## Searching crystals that contain nickel for a chosen density

We have 9 crystals that contain nickel and want one whose density is 7.86 g/cm³, give or take 0.30 g/cm³. The density is calculated with Quantum ESPRESSO 7.5 at the PBE level, one crystal at a time.

Before we start, here is the mean atomic mass of each candidate, which is known in advance.

| candidate | mean atomic mass (u) |
|---|---|
| CoNi2Pt (R-3m) | 92.85 |
| Al10NiMo (P312) | 35.37 |
| Ni2Pt (P2_1/m) | 104.16 |
| LiNiO2 (R-3m) | 24.41 |
| NiRu (CsCl type) | 79.88 |
| Hf2NiRu (P4/mmm) | 129.19 |
| Al3CdNi12 (P4/mmm) | 56.10 |
| NiPtSi (P3m1) | 93.95 |
| NiPd (NiAs type) | 82.56 |

In earlier results for crystals that contain nickel, the mean atomic mass and the density mostly rise together, with a higher mean atomic mass going with a higher density. This tells us which candidate to pick.

The search starts with CoNi2Pt, for which we obtain 12.45 g/cm³. That is too high, so we pick a crystal with a lower mean atomic mass: Al3CdNi12, whose mean atomic mass is 56.10 u. It gives 7.92 g/cm³. That is close enough to the target of 7.86 g/cm³, so the search ends with this crystal.